Using SIESTA 5.4.2 with LDA, we searched for the pressure that brought the Fermi velocity of Re (hcp) to 5.94 ×10⁵ m/s, within a tolerance of 0.01 ×10⁵ m/s. Only the settings 0, 2.5, 5 and 10 GPa were available for the calculations.

A first calculation was performed at 0 GPa and yielded 5.76 ×10⁵ m/s. With the first result too low at an end of the available range, all remaining candidates lay on a single side. 2.5 GPa was tried next and gave 5.80 ×10⁵ m/s. Drawing a straight line through the last two points gave an estimate of about 11.3 GPa. The nearest available setting was 10 GPa, which gave 5.94 ×10⁵ m/s. The target of 5.94 ×10⁵ m/s was thus met within the tolerance, and no further runs were made.